The goal is a band gap of 0.366 eV for CuAgCl2 (P3m1), within 0.010 eV. We vary the pressure and calculate each setting with PBE in VASP 6.6.1. The workflow accepts only 0, 2, 4 and 6 GPa as settings, so the answer has to come from this list.

The first run, at 0 GPa, gives 0.328 eV.

We begin at the edge of the range and get a value that is too low. This leaves one direction open, so we continue with 4 GPa and obtain 0.436 eV.

A straight line through the last two points meets the target at roughly 1.4 GPa. At 2 GPa, the nearest setting, we get 0.369 eV.

The result falls within the tolerance, and we stop after three runs.